On the biaxial strain in the (001) plane required for a prescribed volume per atom of SiSnTe (P4/nmm)

At which biaxial strain in the (001) plane does the volume per atom of SiSnTe (P4/nmm) come to 25.33 Å³, within 0.03 Å³? This is determined from r2SCAN+rVV10 calculations carried out in VASP. The set of settings at which runs are possible is limited to 0, +0.8, +1.6 and +2.4 %.

At +1.6 %, the first calculation yields 25.55 Å³.

The current value is too high. It is known that stretching a crystal usually gives it more volume. The search therefore moves to 0 %, which yields 25.10 Å³.

The straight line through the two most recent results meets the target at roughly +0.82 %. At +0.8 %, the nearest setting that can be used, the calculation gives 25.34 Å³.

With this result inside the tolerance, the search ends.